Elastic constant C11 screening of crystals that contain caesium

Goal: pick, from 13 crystals that contain caesium, a crystal with an elastic constant C11 of 46.27 GPa within 6.00 GPa. The elastic constant C11 comes from PET-OMat-S runs in UPET, one candidate at a time. We already know the volume per atom of each candidate from earlier calculations, listed here.

| candidate | structure | volume per atom (Å³) |
|---|---|---|
| Cs5Sr2Bi3 | I4/mmm | 53.1 |
| CsBiO3 | cubic perovskite | 17.3 |
| CsRbCa2Cl6 | P4/mmm | 32.3 |
| CsLaSn2S6 | P4/mmm | 25.9 |
| Cs2InAuI6 | P4/mmm | 43.2 |
| CsYHf2O6 | P4/mmm | 14.1 |
| Cs4AuRhC4 | P-3m1 | 30.3 |
| Cs2CdSnI6 | P4/m | 46.2 |
| CsVCuN2 | P-4m2 | 17.5 |
| CsLiCl2 | P4/nmm | 29.5 |
| CsLaCl4 | R-3m | 34.7 |
| CsMnF3 | cubic perovskite | 17.0 |
| CsPbBr3 | cubic perovskite | 43.3 |

Within crystals that contain caesium, a larger volume per atom mostly means a lower elastic constant C11, as earlier results show. This trend steers the selection. The first calculation, for Cs2CdSnI6, returns an elastic constant C11 of 15.98 GPa. The result falls short of the target. We move to a smaller volume per atom and take CsPbBr3 (43.3 Å³), which yields 42.35 GPa. This crystal meets the target of 46.27 GPa, so the search ends after two runs.